Search for the pressure that brings the lattice parameter a of NbWO5 (I4mm) to 5.227 Å, within 0.001 Å, using PBEsol calculations in VASP. Calculations are limited to the settings 0, 1.5, 3, 4.5 and 6 GPa.

The first calculation, at 1.5 GPa, comes out at 5.235 Å. As the value is too high and pressure usually shortens the lattice parameters, the search moves to 3 GPa. This gives 5.230 Å.

The last two runs, joined by a straight line, meet the target at roughly 3.9 GPa. Using 4.5 GPa, the nearest available, gives 5.227 Å. This is close enough to 5.227 Å, so the search ends here, after three runs.